## InP (zinc blende): setting the Young's modulus by adjusting the share of P replaced by N

The question was at which share of P replaced by N the Young's modulus of InP (zinc blende) reaches 135.34 GPa, to within 3.00 GPa. I've tried to answer it with PBE calculations in VASP. I should mention that I'm limited to 0, 25, 50, 75 and 100 %, and runs at any other setting aren't possible.

I started at 50 %, which gave 93.73 GPa. This falls short of the target. With only one point it is unclear in which direction to move, so the next run was at 0 %, which gave 80.10 GPa. The value moved away from the target, so I went back the other way to 75 % and got 110.04 GPa. The last step helped but fell short, so the next run went further, to 100 %. The result was 135.03 GPa. That falls within the tolerance, so no further runs were needed.